## Share of Ge replaced by Ga required for a given lattice parameter b of Si7Ge4C (Cm)

This search looks for the share of Ge replaced by Ga that gives Si7Ge4C (Cm) a lattice parameter b of 3.699 Å, allowing 0.003 Å. All runs are done in the unnamed plane-wave code with PBEsol. Runs are possible only at the following settings: 0, 8.33, 12.5 and 25 %.

At 8.33 %, the first calculation yields 3.711 Å. Too high. A second run at 12.5 % is needed to see which way the value moves. It gives 3.701 Å. This is within the tolerance of the target, and the search stops after two runs.